Which of 10 crystals that contain lutetium has an effective electron mass of 0.60 mₑ, within 0.05 mₑ? We calculate the effective electron mass for one candidate at a time with PW91 in FLEUR. The crystal structures come from a prior relaxation with PBEsol.

Earlier calculations give the band gap of each candidate, as listed below.

| candidate | band gap (eV) |
|---|---|
| LuAl2BiO6 (Fm-3m) | 2.510 |
| Lu2Zr2O7 (Fd-3m) | 2.119 |
| LaLuSc2O6 (R3) | 4.070 |
| LuYAl2O6 (Fm-3m) | 3.018 |
| LaLuO3 (P3m1) | 4.114 |
| LaLuAl2O6 (R32) | 4.939 |
| LuScAl2O6 (Fm-3m) | 1.790 |
| LuTa2AlO8 (Immm) | 2.610 |
| Lu2Hf2O7 (Fd-3m) | 2.502 |
| LuScGa2O6 (P-3m1) | 2.676 |

The choice follows a trend in earlier results for crystals that contain lutetium: where the band gap is larger, the effective electron mass is mostly larger as well.

A calculation on LuTa2AlO8 opens the search and returns 0.99 mₑ.

Since the value is too high, the next choice is Lu2Zr2O7, with a smaller band gap of 2.119 eV. The calculation returns 0.57 mₑ.

With this result, the crystal matches the target, and the search finishes.